Here 11 sheets that contain gallium are searched for a band gap of 2.40 eV, within 0.08 eV. PBE runs in SIESTA take them one after another. Below, the mean nearest-neighbour distance of each candidate, taken from earlier calculations.

| candidate | mean nearest-neighbour distance (Å) |
|---|---|
| GaGeSbTe4 | 2.9284 |
| GaAgSeS | 2.4963 |
| Ga2SeS | 2.4500 |
| GaSbTe3 | 2.9153 |
| GaSe | 2.4994 |
| GaS | 2.3768 |
| GaIn3S4 | 2.4949 |
| Ga2GeTe4 | 2.8236 |
| GaSBr | 2.4852 |
| GaTlSeS | 2.5838 |
| GaSb | 2.8071 |

Among sheets that contain gallium, those with a larger mean nearest-neighbour distance mostly have a smaller band gap, according to earlier results. The choice follows that.

The first candidate is Ga2GeTe4. Its band gap comes out as 0.00 eV. The last result is below the target, so the search moves to a smaller mean nearest-neighbour distance. GaS, with 2.3768 Å, gives 2.41 eV. Done in two runs: this crystal is the one that was looked for.